**Exercise: setting the mean nearest-neighbour distance of Sn2TeSe (R-3m) by changing the pressure**

We want to know at which pressure the mean nearest-neighbour distance of Sn2TeSe (R-3m) comes to 3.029 Å, allowing 0.005 Å either way. r2SCAN calculations in VASP will tell us. Keep in mind that runs exist for 0, 1.5, 3 and 6 GPa only.

Starting at 0 GPa, we obtain 3.058 Å.

The current value is too high. We know that pressure usually brings the atoms closer together. That points to 1.5 GPa as the next setting, and it gives 3.029 Å.

This lies within the tolerance of the target, so no further runs are needed.